For TiV4Mo (F-43m), the question is which strain along [001] under uniaxial stress gives a volume per atom of 14.067 Å³ within 0.004 Å³. It is answered with PBEsol calculations, run in VASP. The choice is limited to -1.6, -0.8, 0, +0.8 and +1.6 %, since these are the only settings at which runs can be made.

The result of the first run, at 0 %, is 14.044 Å³.

Here the value is too low, and stretching a crystal usually gives it more volume. This points to +0.8 % as the next setting, which yields 14.065 Å³.

This is within the tolerance of the target, so the search ends after two runs.